At which biaxial strain in the (10-10) plane does the mean nearest-neighbour distance of Ge2Pb3Te5 (R-3m) come to 3.132 Å, within 0.001 Å? Calculations with PET-OMat-S, run in UPET, are used to answer this. No settings other than -2, -1, 0, +1 and +2 % are available for runs.

The search begins at 0 %, which gives 3.130 Å.
The value so far is too low. Since stretching a crystal usually moves its atoms apart, +2 % was run next. It gave 3.136 Å.
A linear estimate from the last two runs puts the target near +0.7 %. The closest setting available is +1 %, which gives 3.132 Å.
The target is reached within the tolerance, and the search is stopped.